The question here is at which biaxial strain in the (010) plane the volume per atom of HfNiIr2Si4 (Pm) reaches 14.61 Å³, within 0.02 Å³. We answer it with calculations using PET-MAD-S 1.6 in UPET. Results can be looked up for the settings -1.6, -0.8, 0, +0.8 and +1.6 %, but not for any intermediate setting.

We start at 0 %, which gives 14.50 Å³. We know that stretching a crystal usually gives it more volume. With the value too low, the next run uses +0.8 % and gives 14.62 Å³. That is close enough to the target of 14.61 Å³, and the search ends after two runs.